Goal: find, among 12 films with (11-20) faces, one with an ionisation energy of 3.85 eV (±0.08 eV). Each candidate is calculated in turn with r2SCAN in VASP.

Here are the candidates with their band gap, taken from earlier calculations:

| candidate | crystal structure | film | band gap (eV) |
|---|---|---|---|
| ScInN2(11-20) | R-3m | 11.5 Å | 0.638 |
| SnPb4Te5(11-20) | R-3m | 9.1 Å | 1.032 |
| MgO(11-20) | wurtzite | 5.0 Å | 3.375 |
| Al3GaInP5(11-20) | R3m | 3.9 Å | 2.472 |
| SrAlSnH(11-20) | P3m1 | 4.5 Å | 0.517 |
| CaCd2P2(11-20) | P-3m1 | 8.5 Å | 1.087 |
| InSb(11-20) | wurtzite | 4.6 Å | 1.611 |
| ZnHgTeSe(11-20) | R3m | 6.4 Å | 1.488 |
| Al2InPN2(11-20) | P3m1 | 3.5 Å | 2.343 |
| CdPbSeS(11-20) | R3m | 4.0 Å | 2.122 |
| Sn3Te2Se(11-20) | P-3m1 | 4.4 Å | 1.222 |
| Li5NCl2(11-20) | R-3m | 9.0 Å | 2.088 |

Among films with (11-20) faces, those with a larger band gap have mostly had a higher ionisation energy in earlier results. That guides which candidate to try.

First candidate SnPb4Te5(11-20), result 4.80 eV.

Above the target. A smaller band gap is tried with SrAlSnH(11-20) (0.517 eV), which gives 3.85 eV.

So this one matches 3.85 eV, and the search ends here.